The question is at which strain along [0001] under uniaxial stress the volume per atom of GaB12C2 (R-3m) reaches 7.86 Å³, within 0.02 Å³. Calculations with PBEsol in GPAW 26.7.0 answer it. Only the settings -2.4, -1.2, 0, +1.2 and +2.4 % are available for runs.

The search starts at 0 %. The value there is 7.79 Å³. It is known that stretching a crystal usually gives it more volume. The value reached so far is too low. The next run therefore uses +1.2 %. Its result is 7.87 Å³. This lies within the tolerance, and the search ends. A value of exactly 7.86 Å³ is expected near +1.05 %, by interpolation between the runs.